### Selecting a crystal by band gap from crystals that contain selenium

Of 11 crystals that contain selenium, one is sought whose band gap comes to 1.94 eV, within 0.20 eV. Each candidate is calculated in turn with PW91 in SIESTA. All structures come from an earlier relaxation with r2SCAN. The table lists the known mean atomic mass of every candidate.

```
candidate	mean atomic mass (u)
Bi2Se (P-3m1)	165.64
MgSe (rock salt)	51.64
ZnCd7Se8 (P3m1)	92.75
Cs2CdSe2O6 (R-3m)	57.47
Zr3HfSe8 (Pmmm)	90.33
Cd2TeSe (R-3m)	107.85
Rb2CdSe2O6 (R-3m)	48.84
K2CdSe2O6 (R-3m)	40.41
Zn5HgSe2S4 (Cm)	67.81
MgZn4HgSe2S4 (Cm)	64.38
Pb5Se2S3 (Immm)	129.01
```

For crystals that contain selenium, earlier results link a higher mean atomic mass to a smaller band gap in most cases. The choice of the next candidate follows this trend. For the first candidate, Rb2CdSe2O6, the band gap comes out as 3.78 eV. Since the value lies above the target, Zr3HfSe8 is chosen next for its higher mean atomic mass of 90.33 u. It yields 0.00 eV. Drawing a straight line through the last two results gives a mean atomic mass of about 69.04 u. Zn5HgSe2S4, with 67.81 u, lies nearest and yields 1.08 eV. A straight line through the last two results puts the target at a mean atomic mass of about 49.88 u. Of the crystals left, MgSe comes nearest (51.64 u) and gives 1.93 eV. Its result meets the target of 1.94 eV within the tolerance, and the search among the crystals ends.